# Finding a wanted band gap among crystals that contain zinc

Which of 13 crystals that contain zinc has a band gap of 0.86 eV, within 0.10 eV? Each candidate is calculated in turn. The calculations use LDA in CP2K 2026.2. Earlier calculations supply the formation energy. The table gives it for every candidate.

```json
[
  {"candidate": "Zn2Al2GaInO8", "structure": "C2/m", "formation energy (eV/atom)": -2.3839},
  {"candidate": "ZnCd2Hg3Te3S3", "structure": "Cm", "formation energy (eV/atom)": -0.3336},
  {"candidate": "ZnSnSe2", "structure": "R3m", "formation energy (eV/atom)": -0.3777},
  {"candidate": "MgZnGe2O6", "structure": "R3", "formation energy (eV/atom)": -2.1385},
  {"candidate": "ZnPbSe2", "structure": "Cm", "formation energy (eV/atom)": -0.3712},
  {"candidate": "Mg3ZnSe4", "structure": "R-3m", "formation energy (eV/atom)": -0.9996},
  {"candidate": "Zn4TeSe3", "structure": "Pmm2", "formation energy (eV/atom)": -0.6048},
  {"candidate": "ZnGa2Se4", "structure": "I-4", "formation energy (eV/atom)": -0.6290},
  {"candidate": "Zn5TeSe4", "structure": "I-4m2", "formation energy (eV/atom)": -0.6187},
  {"candidate": "Zn5CdS6", "structure": "P3m1", "formation energy (eV/atom)": -0.8766},
  {"candidate": "ZnGa2SiAs4", "structure": "I-42m", "formation energy (eV/atom)": -0.2515},
  {"candidate": "Zn3P2", "structure": "Pn-3m", "formation energy (eV/atom)": 0.0226},
  {"candidate": "CaZn6CdS8", "structure": "P-42m", "formation energy (eV/atom)": -0.9948}
]
```

Earlier results for crystals that contain zinc show a trend. Those with a higher formation energy mostly have a smaller band gap. This guides the choice. The rule applies only to crystals that contain zinc. ZnCd2Hg3Te3S3 is calculated first. Its band gap is 0.00 eV. This lies below the target. The search moves to a lower formation energy. The candidate is CaZn6CdS8 (-0.9948 eV/atom), and it gives 1.85 eV. Linear estimate: the target lies at a formation energy of about -0.6410 eV/atom. Among those left, ZnGa2Se4 is closest, with -0.6290 eV/atom. It gives 1.38 eV. Too high. The next pick is ZnPbSe2, whose formation energy is higher, at -0.3712 eV/atom. The result is 0.33 eV. The last two results define a straight line. It reaches the target at a formation energy of roughly -0.5013 eV/atom. Zn4TeSe3, at -0.6048 eV/atom, is the nearest remaining crystal. It yields 0.91 eV. This is the crystal sought. The search is complete.